This page records a search for the biaxial strain in the (001) plane that brings the volume per atom of BaSrCuP2 (Cmc2_1) to 27.40 Å³ (tolerance 0.03 Å³), using r2SCAN in VASP 6.6.1. Runs are possible at -1, 0, +1 and +2 % and at no other settings.

I started at 0 %, which gives 27.22 Å³. The result so far is too low. Since stretching a crystal usually gives it more volume, I moved to +1 %, which gives 27.41 Å³. That is close enough to 27.40 Å³, so I ended the search here. If I interpolate between runs, the setting for exactly 27.40 Å³ is about +0.95 %.